### Target surface energy for AlP (wurtzite): search over thickness of a film with (11-20) faces

For AlP (wurtzite), the thickness of a film with (11-20) faces is varied until the surface energy comes to 0.816 J/m² within 0.001 J/m². Runs use ABINIT 10.8.3 with PBE. Runs are possible only at 3.9, 7.8, 11.7 and 15.5 Å.

A first run at 15.5 Å yields 0.818 J/m².
Result of the first run, at the edge of the range: too high. The search therefore moves to the only side left and runs 11.7 Å, obtaining 0.816 J/m².
This meets the target 0.816 J/m² within the tolerance. The search ends here, after two runs.